Sought is the pressure at which LiMgAs (half-Heusler) has a minimum direct gap of 3.05 eV, within 0.07 eV. Calculations with LDA+SOC in VASP 6.6.1 are used. Calculations can be carried out only at 0, 5, 10 and 20 GPa.

A first run is made at 5 GPa, giving 2.15 eV.

This is too low, and the direction is not yet known, so a second run is made at 10 GPa. It gives 2.51 eV.

A linear estimate from the last two runs puts the target near 17.5 GPa. At 20 GPa, the closest setting available, 3.09 eV is obtained.

This result lies within the tolerance of the target value, so no further runs were made.